We seek the share of Lu replaced by Ti at which LuH2 (fluorite) has a density of 8.937 g/cm³, within 0.300 g/cm³. The calculations use PET-OMAD-S in UPET. The available settings are 0, 25, 50, 75 and 100 %. No others can be used.

The search begins at 75 %. This gives 5.896 g/cm³.
The value is too low. With one run, the direction is unclear. We add a run at 50 %, with result 7.476 g/cm³.
A straight line through the last two runs reaches the target at about 27 %. The nearest available setting is 25 %. It gives 8.742 g/cm³.
The result is close enough to 8.937 g/cm³. No further run is needed.